# Target formation energy in crystals that contain gallium: candidate search

Search among 12 crystals that contain gallium for a formation energy of -0.31 eV/atom, within 0.03 eV/atom. Method: PBE+D3 in CP2K, one candidate per run. Previously calculated volumes per atom of the candidates are as follows.

```
candidate           volume per atom (Å³)
MgGa2N2 (R-3m)                     11.87
Ga6As3P2N (P31m)                   20.17
GaIn4Sb3As2 (Cm)                   31.85
AlGa2InBi2As2 (Pm)                 29.27
Ga2SbAs (P-4m2)                    26.53
GaGeSn2 (Cm)                       23.60
GaBP2 (R3m)                        15.86
GaIn3As2P2 (P-4m2)                 26.13
Al5GaAsPN4 (P3)                    13.86
AlGaIn2Se6 (P-6m2)                 25.09
LaGaO3 (R-3c)                      12.11
GaInS2 (P6_3mc)                    24.17
```

Guide for the choice: in earlier results on crystals that contain gallium, those with a larger volume per atom mostly had a higher formation energy.

The first candidate is GaGeSn2, with a formation energy of 0.07 eV/atom. Above target. Ga6As3P2N, whose volume per atom is smaller at 20.17 Å³, gives -0.33 eV/atom. This crystal matches the target of -0.31 eV/atom. The search ends after two runs.